Calculations with PBE+D3(BJ) in VASP were used to find the share of Ge replaced by Si at which GePbCl6 (P312) has a lattice parameter a of 6.7818 Å, within 0.0020 Å. Only the settings 0, 33.3, 66.7 and 100 % can be computed.

We started at 0 % and obtained 6.8280 Å. Starting at the limit of the range, the first run gave too high a value. The remaining settings all lie on one side of it. Of these, 33.3 % comes next. Its run gives 6.8124 Å. The last two runs define a straight line that meets the target at roughly 99 %. The nearest setting we could use was 100 %, and it gave 6.7810 Å. The target of 6.7818 Å was met at 100 %, with 6.7810 Å, after three runs.